# Adjusting the mean nearest-neighbour distance of CdO (rock salt) by share of Cd replaced by Ba

This section follows a search for the share of Cd replaced by Ba at which the mean nearest-neighbour distance of CdO (rock salt) equals 2.744 Å within 0.020 Å, using PBEsol in VASP. Runs exist for 0, 25, 50, 75 and 100 % and for no other settings, so the question has to be answered on this grid.

The first run, at 0 %, gives 2.353 Å. Since the first run, made at the end of the range, gave a value that was too low, every setting that could raise it lies on the same side. We take 25 % next and find 2.469 Å.

A straight line through the last two runs reaches the target at about 84 %. The nearest setting available is 75 %, which gives 2.668 Å. The linear estimate from the last two runs is about 94 %. The nearest available setting is 100 %, and there the value is 2.745 Å. This agrees with the target within the tolerance, which concludes the search.